### Biaxial strain in the (100) plane and the effective hole mass of WMoSe2S2 (Cm)

At which biaxial strain in the (100) plane does the effective hole mass of WMoSe2S2 (Cm) come to 0.83 mₑ, within a tolerance of 0.01 mₑ? This is established through calculations with r2SCAN+D3(BJ) using VASP. Only the settings -1.5, -0.75, 0, +0.75 and +1.5 % are accessible to calculation.

The search begins at +0.75 %, where the result is 0.74 mₑ.
As the value is too low and the direction of change is not yet known, a second run at -0.75 % is performed, with a result of 0.82 mₑ.
The value falls within the accepted tolerance, which brings the search to an end after two runs.